Using PBEsol in the unnamed plane-wave code, candidates among 12 crystals of two elements are calculated one by one until one has a transverse speed of sound within 0.070 km/s of 2.744 km/s.

From earlier calculations, the candidates have the mean nearest-neighbour distances shown in the table.

| candidate | structure | mean nearest-neighbour distance (Å) |
|---|---|---|
| AlIr | CsCl type | 2.589 |
| ThIr2 | cubic Laves | 2.848 |
| YAu | CsCl type | 3.074 |
| Ag5Sn | C2 | 2.896 |
| V3Cu2 | I4/mmm | 2.502 |
| TiPt3 | Cu3Au type | 2.757 |
| RhMo3 | Pm-3n | 2.536 |
| YAs | rock salt | 2.874 |
| MoC | NiAs type | 2.190 |
| Y2O3 | R-3c | 2.224 |
| SnC | zinc blende | 2.180 |
| Ta2Re3 | R-3m | 2.717 |

For crystals of two elements, earlier results suggest that a larger mean nearest-neighbour distance mostly comes with a lower transverse speed of sound. The candidates are picked with this in mind.

Starting with Y2O3, the result is 3.509 km/s. To bring the value down, V3Cu2 is taken next, since its mean nearest-neighbour distance is larger (2.502 Å). The result is 3.116 km/s. A straight line through the last two results puts the target at a mean nearest-neighbour distance of about 2.765 Å. Of the crystals left, TiPt3 comes nearest (2.757 Å) and gives 2.656 km/s. Next comes Ta2Re3, whose mean nearest-neighbour distance of 2.717 Å is nearest to 2.708 Å, where a straight line through the last two results reaches the target. It gives 2.787 km/s. This is the crystal that was looked for, so the search ends here.